This section determines, by PET-MAD-S 1.6 calculations in UPET, the strain along [100] under uniaxial stress for which the volume per atom of AuHgSn8 (C222) is 26.39 Å³, within 0.01 Å³. The admissible settings for a run are limited to -1.6, -0.8, 0, +0.8 and +1.6 %.

At 0 %, the first run yields 26.44 Å³.
At this stage the result was too high. It is known that stretching a crystal usually gives it more volume. Accordingly, the search moved to -0.8 %, where the calculated value was 26.39 Å³.
This satisfies the tolerance. In total the search comprised two runs.